### A crystal with a chosen maximum zone-centre phonon frequency without LO shift from among crystals of space group Cmmm that contain tungsten

The question here is which of 8 crystals of space group Cmmm that contain tungsten has a maximum zone-centre phonon frequency without LO shift of 197.40 cm⁻¹, within 9.00 cm⁻¹. The maximum zone-centre phonon frequency without LO shift is calculated with r2SCAN in the unnamed plane-wave code, for one candidate at a time.

Previous calculations have already established the bulk modulus of the candidates, and these values are listed here.

| candidate | bulk modulus (GPa) |
|---|---|
| TaW3 | 288 |
| VWSi4 | 210 |
| TaAl6W | 151 |
| TaW | 255 |
| WMoSi4 | 226 |
| NbAl6W | 148 |
| NbW | 244 |
| NbWSi4 | 206 |

Earlier results for crystals of space group Cmmm that contain tungsten show that those with a higher bulk modulus mostly have a lower maximum zone-centre phonon frequency without LO shift. This guides the choice among the candidates.

For the first candidate, NbWSi4, the maximum zone-centre phonon frequency without LO shift is found to be 402.18 cm⁻¹. The value is above the target, and the next candidate is therefore TaW, whose bulk modulus of 255 GPa is higher. Its result is 195.18 cm⁻¹. The value lies within the tolerance, so this is the crystal the search was meant to find.